## Searching among films with (110) faces for a given ionisation energy

The task: find which of 13 films with (110) faces reaches an ionisation energy of 6.2 eV, within 0.1 eV, calculating one candidate at a time with HSE06@PBE in GPAW. Relaxation of the structures was done separately, with PBEsol. Known values of band gap from earlier calculations:

```
candidate       crystal structure                     film  band gap (eV)
SnS2(110)                   I-42d                    6.1 Å            2.0
BeTe(110)                       –  12 Å, Te at the surface            2.3
PbTe(110)               rock salt                    9.1 Å            1.3
YAl2N3(110)                Cmc2_1                   15.0 Å            3.2
Pb5Te2Se3(110)               C2/m                    8.3 Å            1.4
GaAs(110)                       –  10 Å, As at the surface            1.4
MgO(110)                rock salt                   14.9 Å            3.7
Ga3AsP2(110)               Cmc2_1                    7.6 Å            2.3
SiGe7(110)                   C2/m         13.0 Å, H-capped            1.1
KInS2(110)                  I-42d                    5.1 Å            3.8
NaAgCl2(110)               P4/mmm                   11.0 Å            3.0
CsCl(110)               CsCl type                   23.0 Å            5.7
ZnBeO2(110)                 I-42d                    4.5 Å            4.6
```

Among films with (110) faces, a larger band gap mostly goes with a higher ionisation energy, according to earlier results. The search uses this.

The search starts with Ga3AsP2(110): 5.8 eV. That is too low, so a crystal with a larger band gap comes next: NaAgCl2(110), with 3.0 eV. It gives 6.2 eV. That meets the target of 6.2 eV, and the search stops after two runs.